Which of the crystals that contain bromine has the wanted effective electron mass?

We search 10 crystals that contain bromine for an effective electron mass of 0.27 mₑ, within 0.01 mₑ, calculating one candidate at a time with PBE in FLEUR.

The next table collects the band gap for each candidate, as found in earlier calculations.

\begin{tabular}{lrr}
\hline
candidate & structure & band gap (eV) \\
\hline
Ag3HBr2 & P-3m1 & 0.65 \\
CsRbCaZnBr6 & F-43m & 2.54 \\
CsRb3H2Br2 & I4/mmm & 2.78 \\
SrMgBr4 & P4/mmm & 1.95 \\
RbSnBr3 & cubic perovskite & 0.61 \\
PbBrF & P4/nmm & 2.66 \\
Sr2H2BrCl & P4mm & 4.07 \\
Ag2BrF & P4/nmm & 0.62 \\
Ag3IBr2 & P-3m1 & 0.64 \\
Na2BrF & P4/mmm & 4.47 \\
\hline
\end{tabular}

Among crystals that contain bromine, a larger band gap mostly goes with a larger effective electron mass, according to earlier results. This guides our next pick. The first candidate is SrMgBr4. It gives 0.32 mₑ. The value is too high. Next comes Ag3HBr2, whose band gap of 0.65 eV is smaller, and it gives 0.26 mₑ. This crystal meets the requirement, and we end the search.